Search over thickness of a film with (101) faces for a chosen electron affinity of Li2PdH4 (I4/mmm)

The question was at which thickness of a film with (101) faces the electron affinity of Li2PdH4 (I4/mmm) would be 3.56 eV, with a tolerance of 0.04 eV. It was answered by runs with HSE06 in VASP. The crystal structures had been relaxed beforehand with PBE. The available settings were limited to 3.7, 7.4, 11 and 14.7 Å, and no runs were made at other values.

At 7.4 Å, the starting point, the result was 3.24 eV. The value lay below the target. Since a single run gave no direction, a second was made at 3.7 Å, giving 2.74 eV.

That step had been in the wrong direction, and the search turned to 14.7 Å, where the result was 3.54 eV. The result lay within the tolerance around the target of 3.56 eV, so no further run was made.